# Setting the density of NiRuGe2 (Pmc2_1) by varying the biaxial strain in the (001) plane

The density of NiRuGe2 (Pmc2_1) depends on the biaxial strain in the (001) plane. Runs with PET-OMat-S in UPET are used to find where it comes to 8.711 g/cm³, within 0.020 g/cm³. Runs can only be done at -1.2, 0, +1.2 and +2.4 %. Nothing in between is available.

The first run, at 0 %, gives 8.832 g/cm³. The value so far is too high. Since stretching a crystal usually lowers its density, the next run moves to +2.4 %, which gives 8.599 g/cm³. The linear estimate from the last two runs puts the target near +1.2 %. We run at +1.2 %, the closest setting, and obtain 8.718 g/cm³. This meets the tolerance, which ends the search after three runs.